The share of Al replaced by In is sought at which Al3Ni (R-3m) has a volume per atom of 22.09 Å³ (tolerance 0.40 Å³). Runs are done with PET-OMat-S in UPET 0.3.1. Runs can only be made at the following settings: 0, 33.3, 50, 83.3 and 100 %.

Starting at 0 %, the result is 14.46 Å³. Setting 50 % was chosen next. The first run, at the end of the available range, had given a value below the target, which leaves only settings on one side. The run with 50 % gives 18.07 Å³. The change was in the right direction but too small, so 83.3 % is run next and gives 20.94 Å³. A straight line through the last two runs reaches the target at about 97 %. The nearest available setting, 100 %, gives 22.25 Å³. This agrees with the target within tolerance, which ends the search.